Find which of 8 crystals of space group Immm has a minimum direct gap within 0.06 eV of 1.49 eV. Each candidate is calculated in turn, using rSCAN in VASP. Structural relaxation had been carried out beforehand with r2SCAN. Known values of mean atomic mass for the candidates:

| candidate | mean atomic mass (u) |
|---|---|
| Mg5Zn2O7 | 26.02 |
| Mg5Zn2S7 | 34.05 |
| Li2PdO2 | 30.46 |
| Al3In2N5 | 38.06 |
| Li2NiO2 | 20.91 |
| Sc3In2N5 | 43.45 |
| Y3In2N5 | 56.64 |
| Mg5Zn2Se7 | 57.51 |

Among crystals of space group Immm, a higher mean atomic mass has mostly gone with a smaller minimum direct gap in earlier results, and we use this to choose. Starting with Al3In2N5, the calculated minimum direct gap is 2.71 eV. Above target, so the next candidate has a higher mean atomic mass. This is Mg5Zn2Se7, at 57.51 u, giving 1.02 eV. Too low, so Sc3In2N5 is tried next, with its lower mean atomic mass of 43.45 u. Result: 1.47 eV. This crystal therefore meets the requirement, which ends the search.